Finding the biaxial strain in the (100) plane at which WMoSe4 (Pmma) reaches a given volume per atom

Using PBE+D3(BJ) in GPAW, we search for the biaxial strain in the (100) plane at which the volume per atom of WMoSe4 (Pmma) lies within 0.060 Å³ of 19.422 Å³. In this exercise the calculations can be carried out only at the settings -2, -1, 0, +1 and +2 %, so the answer must be chosen from among these values.

Starting at 0 %, we find 19.752 Å³. So far the value is too high. Since stretching a crystal usually gives it more volume, the next setting should lie on the side that corrects this, and we therefore try −1 %, which gives 19.438 Å³. This is within the tolerance of the target, so the search ends here.